Question: at which biaxial strain in the (001) plane does the mean nearest-neighbour distance of BaFe2As2 (I4/mmm) reach 2.5164 Å, within 0.0010 Å? Answered by calculations with PBEsol in VASP 6.6.1. The calculations can be done at 0, +1, +2 and +3 % and at no other settings.

The first calculation, at 0 %, yields 2.5021 Å.

So far the value is too low. The next run uses +2 %, chosen because stretching a crystal usually moves its atoms apart. It gives 2.5161 Å.

The target was 2.5164 Å, and this result is within tolerance. Done.